Among 9 crystals that contain titanium, we seek one whose Young's modulus is 172 GPa, to within 7 GPa. Each candidate is calculated in turn with PET-OMat-S, using UPET.

The table below lists the formation energy of the candidates, as obtained in earlier calculations.

```json
[
  {"candidate": "HfTiNb2Ge8", "structure": "C222", "formation energy (eV/atom)": -0.393},
  {"candidate": "TiCoNiMo", "structure": "F-43m", "formation energy (eV/atom)": -0.055},
  {"candidate": "Ti5Nb2N7", "structure": "C2/m", "formation energy (eV/atom)": -1.539},
  {"candidate": "Zr2Ti3MoN6", "structure": "Cm", "formation energy (eV/atom)": -1.512},
  {"candidate": "ZrTiSi2Ge2", "structure": "P2", "formation energy (eV/atom)": -0.484},
  {"candidate": "Ti3VAl6Ni2", "structure": "P2/m", "formation energy (eV/atom)": -0.433},
  {"candidate": "Ti4AlInC2", "structure": "P-6m2", "formation energy (eV/atom)": -0.717},
  {"candidate": "Ti3MoSi4", "structure": "Pm", "formation energy (eV/atom)": -0.645},
  {"candidate": "Ti4NbN5", "structure": "Immm", "formation energy (eV/atom)": -1.608}
]
```

The choice is guided by a tendency seen in earlier results for crystals that contain titanium: a higher formation energy mostly goes with a lower Young's modulus.

We begin with HfTiNb2Ge8, for which the calculation gives 204 GPa. As the result is too high, we proceed to TiCoNiMo, whose formation energy of -0.055 eV/atom is higher. The calculation gives 174 GPa. The result matches the target of 172 GPa within the tolerance, so this is the crystal we were looking for.